Screening films with (110) faces for a wanted ionisation energy

We are looking among 14 films with (110) faces for one with an ionisation energy of 4.994 eV, to within 0.100 eV. Each candidate is calculated separately with SCAN in GPAW 26.7.0. The crystal structures were relaxed beforehand with PBE, not with the method used for these values. The following table collects the band gap of the candidates from earlier calculations.

```
candidate       crystal structure                     film  band gap (eV)
AlAs(110)             zinc blende                   18.2 Å           1.25
BP(110)               zinc blende                    6.4 Å           0.89
In3SbAs2(110)                   –  13 Å, Sb at the surface           0.37
BaPbCl4(110)                    –  10 Å, Pb at the surface           3.88
CdS(110)              zinc blende                    6.3 Å           2.06
InP(110)              zinc blende                   10.5 Å           1.31
GaSb(110)             zinc blende                    8.8 Å           0.59
LiInTe2(110)                I-42d                   11.5 Å           1.92
GaAs(110)             zinc blende                    6.1 Å           0.52
InAs(110)                       –  13 Å, As at the surface           0.66
LiAgF2(110)                Pmn2_1                    8.5 Å           2.02
Ga5Bi2Sb3(110)                  –  11 Å, Bi at the surface           0.29
Si(110)                   diamond         13.6 Å, H-capped           1.20
ScAlN2(110)                P4/mmm                    4.3 Å           1.39
```

Earlier results for films with (110) faces show that those with a larger band gap mostly have a higher ionisation energy. We use this to guide the choice among the candidates. For AlAs(110), the first candidate, the ionisation energy is 5.591 eV. That is too high, so next we take a crystal with a smaller band gap: GaSb(110), whose band gap is 0.59 eV. It gives 4.701 eV. Drawing a straight line through the last two points, we expect the target near a band gap of 0.81 eV. So we take BP(110) (0.89 eV) and get 6.025 eV. Fitting a straight line to the last two results gives an estimated band gap of 0.66 eV. InAs(110), at 0.66 eV, is the best match left. It yields 5.053 eV. This is close enough to the target of 4.994 eV, and the search ends with this crystal after four runs.